For GaIn3O6 (R3), the share of In replaced by Al that gives a volume per atom of 10.8 Å³ within 0.2 Å³ is determined with PBEsol, using the unnamed code. Runs are restricted to 0, 33.3, 66.7 and 100 %.

The initial calculation is performed at 0 % and yields 11.9 Å³. The first run was made at one end of the available settings, and its value was too high. Only settings on one side remain, so 66.7 % was run next. It gave 9.7 Å³. By linear estimate, the target should be reached at about 33 %. The next run is therefore made at 33.3 %, which gives 10.9 Å³. The tolerance is met, and the search is concluded after three runs.